### Candidates among crystals of space group Imm2 for a wanted minimum direct gap

Here is how I searched 12 crystals of space group Imm2 for a minimum direct gap of 2.0 eV, within 0.1 eV. The runs used mBJ in VASP, one candidate at a time. I didn't relax the structures with the method used here. They had been relaxed with PBEsol beforehand. The table lists the mean atomic mass of each candidate. These values were known beforehand.

| candidate | mean atomic mass (u) |
|---|---|
| Zn2HgTe2Se | 110.9 |
| Al2GaSb3 | 81.5 |
| Zn7Se6S | 68.8 |
| Zn3Hg2SeS4 | 80.5 |
| CaSi6N8 | 21.4 |
| CsTlP2S6 | 59.2 |
| Si2SnPbO8 | 42.5 |
| SrSi6N8 | 24.5 |
| Mg2Zn3Te5 | 88.3 |
| Cd7Se6S | 92.3 |
| AlGa2P3 | 43.2 |
| BaSi6N8 | 27.9 |

Among crystals of space group Imm2, a higher mean atomic mass mostly goes with a smaller minimum direct gap. That guides the choice here. I started with Si2SnPbO8, which gave 2.5 eV. That is too high, so I picked a crystal with a higher mean atomic mass: CsTlP2S6, at 59.2 u. It gave 2.6 eV. The rule of thumb failed for CsTlP2S6. Its result moved away from the target, so mean atomic mass doesn't decide everything. The search went on. To bring the value down, we try Zn7Se6S, with a mean atomic mass of 68.8 u, which is higher. It returns 2.9 eV. Zn7Se6S went the wrong way, despite the rule of thumb. Mean atomic mass clearly isn't the whole story. The search continued. To bring the value down, a crystal with a higher mean atomic mass is needed. Mg2Zn3Te5, with a mean atomic mass of 88.3 u, gives 2.8 eV. Too high. Next was Zn2HgTe2Se, with a higher mean atomic mass of 110.9 u. The result was 1.3 eV. The last two results, on a straight line, call for a mean atomic mass near 100.4 u. Among the remaining crystals, Cd7Se6S is closest with 92.3 u. Its result was 2.0 eV. This one fits, so I stopped here.